I looked for the pressure at which KTaS3 (R3m) has a density of 4.635 g/cm³, within 0.020 g/cm³. The runs used r2SCAN in GPAW 26.7.0. The calculations can only be done at 0, 2, 4, 6 and 8 GPa, so those are the values to pick from.

First I tried 0 GPa. The result was 4.488 g/cm³. The value is too low. From physics, pressure raises the density. So the next run uses 2 GPa. The result is 4.634 g/cm³. This lies within the tolerance of the target. The search took two runs.